Here is the question. Which of these 10 films that contain oxygen has a work function of 3.08 eV, within 0.06 eV? We calculate the work function one candidate at a time, with PBE in Quantum ESPRESSO 7.5.

Here is the mean nearest-neighbour distance of each candidate. We know these from earlier calculations.

```
candidate       crystal structure                    film  mean nearest-neighbour distance (Å)
Nb2CO(10-10)                 R-3m                   3.7 Å                                2.127
Fe2NiO3(001)               I4/mmm                  13.0 Å                                2.083
Rh2O3(0001)                  R-3c                   4.7 Å                                1.955
V2SeO3(100)                     –  9 Å, Se at the surface                                1.944
TaCrO4(100)                  Cmmm                   6.5 Å                                1.892
LiInO(110)                 P4/mmm                   4.3 Å                                2.127
Ba2CaOsO6(110)              Fm-3m                   9.0 Å                                2.141
KBaAg2O4(001)                   –   9 Å, K at the surface                                2.191
Sr4Sb2O(100)               I4/mmm                   7.5 Å                                2.869
NaAgO(110)           half-Heusler                  10.1 Å                                2.268
```

Earlier results for films that contain oxygen show a trend. Those with a larger mean nearest-neighbour distance mostly have a smaller work function. We use this to guide the choice.

1. We calculate TaCrO4(100) first and get 5.03 eV.
2. Above target. We go to NaAgO(110), with its larger mean nearest-neighbour distance of 2.268 Å, and get 3.57 eV.
3. That is too high. So we want a crystal whose mean nearest-neighbour distance is larger. We take Sr4Sb2O(100), with a mean nearest-neighbour distance of 2.869 Å. It gives 3.12 eV.

This is close enough to 3.08 eV. So this crystal is the one we wanted.